Goal: find which of 16 crystals that contain nitrogen has an estimated Vickers hardness of 54.22 GPa, within 1.00 GPa. We calculate the estimated Vickers hardness one candidate at a time with GFN1-xTB in tblite 0.8.0. Below is the bulk modulus per candidate, as found in earlier calculations.

\begin{tabular}{lrr}
\hline
candidate & structure & bulk modulus (GPa) \\
\hline
B4P3N & P-43m & 196 \\
Si5CN8 & I-4 & 241 \\
B4PN3 & P-43m & 293 \\
B5P4N & Cm & 183 \\
B3PN2 & Imm2 & 272 \\
In6P5N & P31m & 67 \\
B4PN3 & Pmm2 & 293 \\
B6AsP2N3 & P31m & 211 \\
Al4As2PN & I-4 & 74 \\
Al2Ga4As5N & P3m1 & 65 \\
BN & wurtzite & 388 \\
AlB4N5 & R3m & 292 \\
Al7As2P3N2 & Imm2 & 73 \\
Al4As3N & Pmm2 & 69 \\
B7As2P3N2 & Imm2 & 188 \\
B4AsN3 & P-43m & 280 \\
\hline
\end{tabular}

Earlier work on crystals that contain nitrogen suggests a rule of thumb: where the bulk modulus is higher, the estimated Vickers hardness is mostly higher too. We follow it here.

Run 1 is B5P4N, and the estimated Vickers hardness comes out as 21.43 GPa. Too low, so we chose BN, with a higher bulk modulus of 388 GPa. It gives 54.53 GPa. This is the crystal we were looking for, found after two runs.